The aim here is to find, among 15 crystals that contain tungsten, one with a mean nearest-neighbour distance of 2.742 Å to within 0.020 Å. Each candidate is calculated in turn using PBEsol in GPAW 26.7.0.

For guidance, the table below gives the known mean atomic mass of every candidate.

| candidate | mean atomic mass (u) |
|---|---|
| AgW3 (Fm-3m) | 164.8 |
| Co6WMo (P-6m2) | 79.2 |
| WP (Pnma) | 107.4 |
| WMoN2 (Pmm2) | 77.0 |
| Ba2WPbO6 (I4/m) | 76.2 |
| TaWSe4 (Cmmm) | 113.4 |
| WMo3 (R-3m) | 117.9 |
| Cu8W (I4/mmm) | 76.9 |
| CaWPb2O6 (Fm-3m) | 73.4 |
| Fe3W (Cu3Au type) | 87.8 |
| NbW3Si3Ge (Pmm2) | 100.2 |
| W5MoSi3C3 (P31m) | 94.6 |
| HfWGeSnO8 (Imm2) | 56.8 |
| ZrTiWN3 (P3m1) | 60.8 |
| TaNbWSi6 (Fmm2) | 69.6 |

The choice is guided by earlier results for crystals that contain tungsten: those whose mean atomic mass is higher mostly have a mean nearest-neighbour distance that is larger.

Starting with TaWSe4, the calculation gives 2.503 Å.

Since the result is below the target, the next candidate should have a higher mean atomic mass. We pick WMo3 (117.9 u), which gives 2.715 Å.

Too low, so a higher mean atomic mass is called for. The next choice is AgW3, at 164.8 u, and it yields 2.745 Å.

This is the crystal we were looking for, so the search stops here.